Crystals of space group Imm2: selection by formation energy

Target: a formation energy of -1.05 eV/atom, within 0.05 eV/atom. Candidates: 12 crystals of space group Imm2. Each is calculated in turn with PET-MAD-S 1.6+D3(BJ), using UPET 0.3.1. Each candidate's mean nearest-neighbour distance, as found in earlier calculations, is given in the table.

\begin{tabular}{lr}
\hline
candidate & mean nearest-neighbour distance (Å) \\
\hline
TaNbN2 & 2.2107 \\
Ga2InSb3 & 2.6670 \\
In3SbAsP & 2.6325 \\
Ga3SbAsP & 2.4494 \\
Cd2HgTe2Se & 2.7447 \\
Al4GaSb5 & 2.6577 \\
Y2Sc3Ga2N7 & 2.1922 \\
MgZn4Se4S & 2.4229 \\
Al3SbAsP & 2.4598 \\
GaB3N4 & 1.5017 \\
YSc2Al2N5 & 2.1240 \\
ZrHfGa2P4F2 & 2.2679 \\
\hline
\end{tabular}

Guide: among crystals of space group Imm2, earlier results link a larger mean nearest-neighbour distance with a higher formation energy in most cases. For Y2Sc3Ga2N7, the first candidate, the formation energy is -1.57 eV/atom. The result is below the target. A larger mean nearest-neighbour distance is needed, so Al3SbAsP (2.4598 Å) comes next and gives -0.46 eV/atom. Linear estimate from the last two results: mean nearest-neighbour distance about 2.3176 Å. The nearest remaining candidate, ZrHfGa2P4F2 at 2.2679 Å, gives -1.14 eV/atom. To raise the result, the next crystal has a larger mean nearest-neighbour distance: MgZn4Se4S, 2.4229 Å, giving -1.02 eV/atom. With this result the target -1.05 eV/atom is met, and this crystal is the answer.